At which biaxial strain in the (0001) plane does the density of Co5CuPt2 (P3m1) reach 12.91 g/cm³, within 0.01 g/cm³? Calculations with EAM in LAMMPS answer this. Calculations are available only at the following settings: 0, +0.5, +1 and +1.5 %.

We start at +1.5 % and obtain 12.71 g/cm³.

The value so far is too low. Since stretching a crystal usually lowers its density, the next run moves to +1 %, which gives 12.78 g/cm³.

The linear estimate from the last two runs is about +0.07 %. We take 0 %, the nearest setting available, and obtain 12.91 g/cm³.

The result is close enough to the target of 12.91 g/cm³, and the search stops here.